The question is at which biaxial strain in the (100) plane the volume per atom of Sr2CuWO6 (I4/m) comes to 12.102 Å³, within 0.020 Å³. It is settled by PBEsol calculations run in GPAW 26.7.0. Calculations are available at -1.5, -0.75, 0, +0.75 and +1.5 % and at no other settings.

At 0 % the result is 12.307 Å³. Next run: -0.75 %, chosen because the value is too high and stretching a crystal usually gives it more volume. It gives 12.197 Å³.

By a straight line through the last two points, the target lies at about -1.40 %. The run at -1.5 %, the closest setting available, gives 12.091 Å³. This is within the tolerance, so the search ends.